**Setting the minimum direct gap of Ca2GeSnF8 (P4mm) by varying the pressure**

The target is a minimum direct gap of 4.117 eV for Ca2GeSnF8 (P4mm), with a tolerance of 0.010 eV. The setting to be varied is the pressure. All runs use r2SCAN+rVV10 in VASP 6.6.1. Runs are possible at 0, 1, 2, 3 and 4 GPa, and at no other setting.

A first calculation at 2 GPa yields 3.994 eV. This is too low. One run does not show which way to go. A second run is therefore made at 4 GPa. It gives 3.910 eV. The last two runs define a straight line. It meets the target at roughly -0.9 GPa. The closest setting available is 0 GPa, with a result of 4.118 eV. The target of 4.117 eV is thus met. The search required three runs.